**Picking one of the crystals of four elements by its minimum direct gap**

This search covers 10 crystals of four elements. The aim is a minimum direct gap of 2.1 eV, within 0.1 eV, calculated with r2SCAN in VASP 6.6.1, one crystal after another. Earlier calculations give the formation energy for each candidate, listed in the table below.

\begin{tabular}{lrr}
\hline
candidate & structure & formation energy (eV/atom) \\
\hline
Cd4TeSeS2 & Cm & -0.6983 \\
YAlIn2N4 & C2/m & -0.7020 \\
ZrHfN2O & I4mm & -2.4729 \\
TaNbIn2O8 & P2 & -2.6072 \\
CdSnPbS3 & P3m1 & -0.5783 \\
ZrSnPb2Se6 & Cm & -0.7221 \\
Ba2TiSnO6 & Fm-3m & -2.9569 \\
MgAl2N2F2 & F-43m & -1.9615 \\
KScPBr & R3m & -1.5140 \\
Mg3HgTe2S2 & P3m1 & -1.0239 \\
\hline
\end{tabular}

Within crystals of four elements, earlier results show that a higher formation energy mostly means a smaller minimum direct gap. The search relies on this rule for these crystals only. The calculation for Mg3HgTe2S2, our first pick, gives 1.0 eV. Below target, so a lower formation energy is next: MgAl2N2F2 (-1.9615 eV/atom) gives 1.6 eV. A straight line through the last two results puts the target at a formation energy of about -2.7428 eV/atom. Of the candidates left, TaNbIn2O8 comes nearest (-2.6072 eV/atom) and gives 4.1 eV. We need a lower value and turn to ZrHfN2O, with a higher formation energy of -2.4729 eV/atom. It returns 2.5 eV. The search stops here after four runs. The results so far and the search rule put the wanted formation energy between -2.4729 eV/atom and -1.9615 eV/atom, but none of the untried candidates falls in that range. The closest result is 2.5 eV for ZrHfN2O.